The mean nearest-neighbour distance of GaN (wurtzite) is to reach 1.9538 Å, within 0.0008 Å, by a suitable choice of biaxial strain in the (0001) plane. Calculations with PBEsol+D3(BJ) in SIESTA find it. Only the settings -0.5, 0, +0.5 and +1 % can be used for runs.

We begin at +0.5 % and obtain 1.9506 Å. The value is too low. We know that stretching a crystal usually moves its atoms apart, so +1 % is the setting to try, and it yields 1.9543 Å. This lies within the tolerance, so the search ends after two runs.